**Search among crystals that contain zinc for a specified band gap**

Target: a band gap of 4.210 eV, within 0.080 eV, among 13 crystals that contain zinc. Each candidate is calculated in turn with LDA in CP2K 2026.2. For guidance, the table gives the already known mean atomic mass of every candidate.

```
candidate    structure  mean atomic mass (u)
Zn2HgPb          F-43m                   135
V2ZnO6            C2/m                    29
ZnAg         CsCl type                    87
ZnTe3N            C2/m                    92
Zn2CdHgS4           Pm                    72
LaZnNi           P-62m                    88
Mg2Zn2CdSe5      I-4m2                    69
Zn3CdSeS3         P3m1                    60
Mg3ZnS4           R-3m                    33
ZnAl2O4         spinel                    26
MgZnTe2            R3m                    86
Zn3HgTe4          Amm2                   113
ZnCd2HgTe4          Pm                   125
```

Within crystals that contain zinc, the mean atomic mass and the band gap have tended to move in opposite directions: those with a higher mean atomic mass mostly have a smaller band gap. This informs the choice.

Starting with V2ZnO6 gives a band gap of 2.008 eV. Since the result falls short, ZnAl2O4 is chosen for its lower mean atomic mass of 26 u. Result: 4.184 eV. Target of 4.210 eV met. This crystal is the one the search was after.